Mean nearest-neighbour distance of AlGaO3 (Cm) as a function of biaxial strain in the (001) plane

For AlGaO3 (Cm), the biaxial strain in the (001) plane is sought at which the mean nearest-neighbour distance equals 1.848 Å to within 0.001 Å. The runs are done with SevenNet-l3i5 in SevenNet 0.13.0. Runs are available only at -0.75, 0, +0.75 and +1.5 %.

Starting at 0 % gives a value of 1.841 Å. So far the value was too low. The next setting, +0.75 %, lies on the side indicated by the fact that stretching a crystal usually moves its atoms apart. Its result was 1.845 Å.

A linear estimate from the last two results puts the target near +1.31 %. The closest setting is +1.5 %, which gives 1.849 Å. This meets the target of 1.848 Å within the tolerance, and the search stops after three runs.